Screening of crystals that contain rhenium by mean nearest-neighbour distance

Among 13 crystals that contain rhenium, a crystal with a mean nearest-neighbour distance of 2.603 Å, to within 0.040 Å, was sought. Candidates were calculated one after another with PBEsol, using VASP.

The following table gives the mean atomic mass of each candidate, which was known before the search began.

| candidate | structure | mean atomic mass (u) |
|---|---|---|
| ReWPb2O6 | Fm-3m | 88 |
| CrReW2O12 | Imm2 | 50 |
| IrRe3 | I4/mmm | 188 |
| HfTaRe | Imma | 182 |
| Na5ReO6 | C2/m | 33 |
| NaAgRe2O8 | I-4 | 53 |
| Ru5Re3 | Pmm2 | 133 |
| SrReBiSb | I4/mmm | 151 |
| Ru2ReSi | Heusler | 104 |
| RuRe | CsCl type | 144 |
| ReTcB4 | C2/m | 54 |
| Y2Re4Si2BC | C2/m | 100 |
| ReWS6 | P4/mmm | 70 |

Earlier results for crystals that contain rhenium showed that those with a higher mean atomic mass mostly had a larger mean nearest-neighbour distance, and this guided the choice of candidates.

The first candidate was HfTaRe, whose mean nearest-neighbour distance came out as 2.800 Å. As the value exceeded the target, the next candidate was SrReBiSb, whose mean atomic mass was lower at 151 u. The result was 2.961 Å. The value for SrReBiSb departed from the target rather than approaching it, indicating that factors other than the mean atomic mass were involved. Being too high, the result led to the choice of Ru2ReSi, a crystal with a lower mean atomic mass of 104 u, which yielded 2.600 Å. This crystal matched the target of 2.603 Å, and the search ended after three runs.